This search looked among 8 crystals of space group P6_3/mmc that contain oxygen for one with a density of 4.1 g/cm³, within 0.2 g/cm³. Candidates were calculated one after another using PBE in VASP. Known values of mean atomic mass for the candidates are listed below.

\begin{tabular}{lr}
\hline
candidate & mean atomic mass (u) \\
\hline
CaO & 28 \\
Ga2SnO2 & 58 \\
InBiO & 113 \\
O & 16 \\
Cd2TeO & 92 \\
SrO & 52 \\
InCuO & 65 \\
BaO & 77 \\
\hline
\end{tabular}

The choice of the next candidate was guided by earlier results for crystals of space group P6_3/mmc that contain oxygen: in these, a higher mean atomic mass was mostly found together with a higher density. Cd2TeO was taken as the first candidate. Its density was 7.0 g/cm³. Being too high, this pointed to a crystal with a lower mean atomic mass. The choice was SrO, with 52 u, and it gave 4.1 g/cm³. The search ended here, since this crystal was the one being looked for.